Identifying a crystal with a set band gap among crystals that contain magnesium

Using VASP with optB88-vdW, band gap is calculated candidate by candidate to find which of 17 crystals that contain magnesium reaches 1.41 eV within 0.09 eV. Crystal structures were relaxed beforehand with r2SCAN. The table below lists the known mean atomic mass of every candidate.

| candidate | mean atomic mass (u) |
|---|---|
| MgSiAs2 (I-42d) | 50.56 |
| Mg2Cd2TeS3 (R3m) | 62.15 |
| CaMgC2O6 (R-3) | 18.44 |
| MgHg4Se5 (I-4m2) | 122.15 |
| Mg2Cd3Te5 (R3m) | 102.38 |
| MgZn4O5 (Imm2) | 36.58 |
| Mg2CdWO6 (Imm2) | 44.09 |
| MgCdGeSnO6 (R3) | 42.40 |
| Mg2PbSe2S (Cmc2_1) | 74.30 |
| MgAlAu2 (P6_3/mmc) | 111.31 |
| Mg4Zn3O7 (R-3m) | 28.95 |
| MgZn2Te3 (Cmc2_1) | 89.64 |
| MgHg4Te5 (I-4m2) | 146.47 |
| MgCdTe2 (Pmc2_1) | 97.98 |
| Mg2CdWTe6 (Imm2) | 111.05 |
| MgZnCd2S4 (Cm) | 55.34 |
| MgZn4S3O2 (Imm2) | 41.40 |

For crystals that contain magnesium, earlier results show that a higher mean atomic mass mostly goes with a smaller band gap. This trend guides the choice of the next candidate.

The calculation for CaMgC2O6 comes first and returns 5.17 eV. A higher mean atomic mass is needed, and MgHg4Se5 (122.15 u) is calculated next, returning 0.00 eV. Linear estimation from the latest pair suggests a mean atomic mass near 93.87 u, so MgCdTe2 (97.98 u) is next, yielding 1.42 eV. Since this agrees with the target of 1.41 eV, the search ends with this crystal.